At which biaxial strain in the (001) plane does the isotopically pure lattice thermal conductivity at 300 K of BeTe (zinc blende) reach 161 W/(m K), within 2 W/(m K)? I answer this with PET-OMAD-S calculations in UPET 0.3.1. Runs are available at 0, +0.75, +1.5 and +2.25 % and at no other settings.

My first run is at 0 %. It gives 174 W/(m K).

My first run used the setting at one end of the range, and its result came out too high. That leaves only settings on one side, so I ran +0.75 % next, which gives 161 W/(m K). That is within the tolerance, so the search ends here.